### Workflow record: mean nearest-neighbour distance of HfTi2TaSi4 (Pmmm) controlled by pressure

The question was which pressure gave HfTi2TaSi4 (Pmmm) a mean nearest-neighbour distance of 2.588 Å, within 0.002 Å. It was answered with calculations using PBEsol in VASP. Runs were possible only at the following settings: 0, 3, 6 and 12 GPa.

The search began at 3 GPa, which gave 2.596 Å. At this point the result was too high. It is known that pressure usually brings the atoms closer together. The search therefore moved to 12 GPa, which gave 2.571 Å. A straight line through the last two runs reached the target at about 5.9 GPa. The nearest setting available was 6 GPa, which gave 2.587 Å. This met the tolerance, and no further runs were needed. In total, three runs were made.